## Finding the biaxial strain in the (0001) plane that gives Mg4Te3Se (P3m1) a chosen density

The question now is at which biaxial strain in the (0001) plane the density of Mg4Te3Se (P3m1) reaches 3.568 g/cm³, to within 0.004 g/cm³. I answer it with SevenNet-l3i5 calculations in SevenNet 0.13.0. Runs are possible at -1, -0.5, 0, +0.5 and +1 %, and at no other settings.

Starting at +0.5 %, I find 3.550 g/cm³. The current result is too low. I use the fact that stretching a crystal usually lowers its density, so −0.5 % is the natural next step. It gives 3.593 g/cm³. A linear estimate based on the last two runs points to about +0.08 %. At 0 %, the nearest available setting, the result is 3.571 g/cm³. This is close enough to the target of 3.568 g/cm³, and the search ends after three runs.